The question was what shear strain between [100] and [010] brings the minimum direct gap of GaAl3N4 (Pm) to 4.065 eV, give or take 0.008 eV. I searched for the answer with r2SCAN in VASP 6.6.1. Any run I do has to be at one of 0, +1.2, +2.4 and +3.6 %, as no other settings are possible.

Starting at 0 %, I got a value of 4.162 eV.

The value from my first run was too high, and that run had used the last setting available in that direction. That left one side only, so I tried +1.2 % and got 4.124 eV.

The last two runs, joined by a straight line, point to about +3.1 %. I went with +3.6 %, the closest I could do, which gave 4.046 eV.

The target lies between the results at +1.2 % and +3.6 %, so I tried +2.4 %, which is between them. It gave 4.087 eV.

I could not find a setting within the tolerance. The target, 4.065 eV, lies between what I got for +2.4 % and for +3.6 %, which are next to each other in the list. +3.6 % is closer, with 4.046 eV, and linear interpolation suggests the target would be reached near +3.0 %.